We look for the biaxial strain in the (001) plane at which Sn (diamond) has a volume per atom of 35.331 Å³ (to within 0.070 Å³), using PBEsol in Quantum ESPRESSO 7.5. Runs can be performed at 0, +1.5, +3 and +4.5 %, but not at any intermediate setting.

Our first run is at 0 % and gives 34.817 Å³. The result so far is too low. Since stretching a crystal usually gives it more volume, we move to +3 %, which gives 35.759 Å³. Drawing a straight line through the latest two points puts the target near +1.6 %. At +1.5 %, the closest setting, the result is 35.306 Å³. The result falls within the tolerance, and no further runs are needed.